# The work function of films with (100) faces that contain sulfur and the choice of a candidate

Here the task is to find, among 13 films with (100) faces that contain sulfur, a crystal with a work function of 4.879 eV, within 0.060 eV. The work function is calculated in Quantum ESPRESSO with PBEsol, candidate by candidate. Earlier calculations give the mean nearest-neighbour distance of each candidate, as listed below.

| candidate | crystal structure | film | mean nearest-neighbour distance (Å) |
|---|---|---|---|
| BaFe2S2O(100) | Pmmn | 7.7 Å | 2.07 |
| Ir2SO3(100) | – | 9 Å, S at the surface | 2.00 |
| Be2Cd3TeS4(100) | I-4m2 | 5.8 Å | 2.28 |
| Cd5Se4S(100) | Immm | 5.9 Å | 2.73 |
| Pb6SeS5(100) | C2/m | 6.3 Å | 2.86 |
| Cr2SO3(100) | – | 9 Å, S at the surface | 1.89 |
| PdSeS(100) | Pca2_1 | 11.6 Å | 2.27 |
| Pb3Se2S(100) | Immm | 6.4 Å | 2.90 |
| OsS2(100) | Pnnm | 4.5 Å | 2.21 |
| TlFeNiS2(100) | I-4m2 | 3.7 Å | 2.31 |
| Nb3W3S2O10(100) | – | 10 Å, S at the surface | 2.04 |
| VS2(100) | rutile | 11.3 Å | 2.24 |
| CoSbS(100) | Pmn2_1 | 9.0 Å | 2.23 |

The choice of candidates rests on earlier results for films with (100) faces that contain sulfur: in these, a larger mean nearest-neighbour distance usually comes with a smaller work function.

The first candidate is Cr2SO3(100), whose work function comes out as 5.744 eV.

This is too high, so a crystal with a larger mean nearest-neighbour distance comes next: TlFeNiS2(100), with a mean nearest-neighbour distance of 2.31 Å. It gives 4.662 eV.

By a linear estimate, a mean nearest-neighbour distance of about 2.23 Å should meet the target. Among the remaining crystals, CoSbS(100) lies nearest with 2.23 Å. Its result is 4.845 eV.

It is thus the crystal that was looked for.